The band gap of 10 crystals of four elements is not yet known. One with 5.37 eV, within 0.10 eV, is wanted. They are calculated one at a time with PBEsol0 in the unnamed plane-wave code. The structures were not relaxed with the method used here. They were relaxed with PBEsol first.

The mean atomic mass of each candidate is listed below. These values are already known.

```
candidate	structure	mean atomic mass (u)
Cd4Hg2SeS5	P3m1	91
Zr2Hf2GeO10	R-3m	51
LaScAl2O6	I-42m	33
Sc2Al2SiO8	C2/m	23
YScAl2O6	I-42m	28
Sr2ZrPbO6	Amm2	57
ScTaPb2O6	Amm2	74
Sc4AlGaN6	C2/m	30
ZnCd2HgSe4	Cm	101
Ba2HfTiO6	Fm-3m	60
```

Among crystals of four elements, those with a higher mean atomic mass mostly have a smaller band gap. Earlier results show this. The search uses it.

The first candidate is Zr2Hf2GeO10. Its band gap comes out at 4.52 eV. This is below the target. A candidate with a lower mean atomic mass is needed, and LaScAl2O6 (33 u) is chosen. It gives 5.41 eV. This crystal matches the target. The search ends after two runs.